This search looks for the strain along [110] under uniaxial stress that gives SnO2 (rutile) a volume per atom of 12.27 Å³, to within 0.01 Å³. Each run is a PBEsol calculation in the unnamed plane-wave code. The possible settings are -0.8, 0, +0.8 and +1.6 %. Values between them were not calculated.

A first calculation at 0 % yields 12.18 Å³. The last result was too low. In general, stretching a crystal usually gives it more volume. This led to +0.8 % as the next setting, with a result of 12.25 Å³.

The direction was right, but the step was too short. A run at +1.6 % follows. The result is 12.32 Å³. The search found no setting within the tolerance. The target of 12.27 Å³ falls between the results for +0.8 % and +1.6 %. No setting lies between these two. The best result is that for +0.8 %, 12.25 Å³. A linear estimate puts the target at about +1.03 %.